# Selecting a crystal from crystals of space group C2/m by its Debye temperature

Which of 13 crystals of space group C2/m has a Debye temperature of 494.56 K, within 9.00 K? I calculate the Debye temperature with MACE-MPA-0 in MACE, one candidate at a time. Earlier calculations provide the mean nearest-neighbour distance for all candidates, as follows.

\begin{tabular}{lr}
\hline
candidate & mean nearest-neighbour distance (Å) \\
\hline
Ta2Nb3As5 & 2.5873 \\
Hf4Al6AgAu & 2.7810 \\
MnCoNi6 & 2.4882 \\
Co3Pt2 & 2.5701 \\
Sc2InCu3O6 & 1.9261 \\
WGeSn & 2.7546 \\
Ba2ZrRuO6 & 2.2045 \\
Fe2CoNi4Pd & 2.5482 \\
TaNb4As5 & 2.5930 \\
Hf5Ti3N8 & 2.2083 \\
Ca3PbO4 & 2.4057 \\
Hf2Ti2VN5 & 2.1048 \\
ZrHf2SnO8 & 2.1981 \\
\hline
\end{tabular}

For crystals of space group C2/m, earlier results link a larger mean nearest-neighbour distance to a lower value of Debye temperature in most cases. I pick candidates with this in mind. First I calculate Fe2CoNi4Pd and get 474.30 K. The result is below the target. Next is MnCoNi6, with a smaller mean nearest-neighbour distance of 2.4882 Å, which gives 490.77 K. The result lies within the tolerance, so this crystal is the one sought.